**Finding the pressure that gives NaTaO3 (cubic perovskite) a chosen volume per atom**

Let's find the pressure at which the volume per atom of NaTaO3 (cubic perovskite) hits 12.17 Å³, within 0.05 Å³. We use MACE with MACE-MPA-0 for each run. The settings we can run are 0, 4, 8 and 16 GPa, and those are the only ones available to us.

The first run is at 0 GPa, and it gives 12.64 Å³. Here the physics tells us where to go: pressure lowers the volume per atom. Our value is too high, so we step to 8 GPa and get 12.15 Å³. That falls within the tolerance, so we are done.